# Finding a crystal with a given Debye temperature among crystals of four elements

Using SevenNet 0.13.0 with SevenNet-l3i5, the Debye temperature was computed candidate by candidate to find which of 12 crystals of four elements comes to 304.2 K within 10.0 K.

For reference, the table below lists the mean nearest-neighbour distance of all candidates, taken from earlier calculations.

| candidate | structure | mean nearest-neighbour distance (Å) |
|---|---|---|
| SnPb3Te3S | P4/mmm | 3.11 |
| YGaCu2O4 | Imm2 | 1.91 |
| Ba2ZrPbO6 | Fm-3m | 2.30 |
| ZnHgTeSe | Pmm2 | 2.62 |
| MnFe2Co5Pd4 | Pmm2 | 2.52 |
| Ba2ZrTiO6 | P4/mmm | 2.21 |
| Li6SbAsO8 | P2 | 1.96 |
| Ti3Co3SiGe2 | P-6 | 2.43 |
| ZrAlWC | P-3m1 | 2.35 |
| Mg3GaInO6 | R3m | 1.99 |
| Ba2SrHf3O9 | P4/mmm | 2.26 |
| LaLuTa2O8 | P2 | 2.00 |

In earlier results for crystals of four elements, a larger mean nearest-neighbour distance usually came with a lower Debye temperature. Candidates were selected with this in mind.

Calculation starts with YGaCu2O4, which gives 388.5 K.

As the value is above the target, LaLuTa2O8 is chosen next for its larger mean nearest-neighbour distance of 2.00 Å, and it gives 307.7 K.

Because this result lies within the tolerance, this crystal is the one sought, identified after two runs.